Here the strain along [0001] under uniaxial stress is varied until the mean nearest-neighbour distance of ZnPb6Se7 (R-3m) comes to 2.981 Å, allowing 0.001 Å either way. Each run is a PBEsol calculation in the unnamed plane-wave code. The set of settings is fixed at 0, +1.2, +2.4 and +3.6 %, and runs outside that set are not possible.

Starting at +2.4 %, the calculation gives 2.978 Å.

So far the result is too low, and because stretching a crystal usually moves its atoms apart, the search moves to +3.6 %. That run gives 2.981 Å. This result is close enough to 2.981 Å, and the search ends after two runs.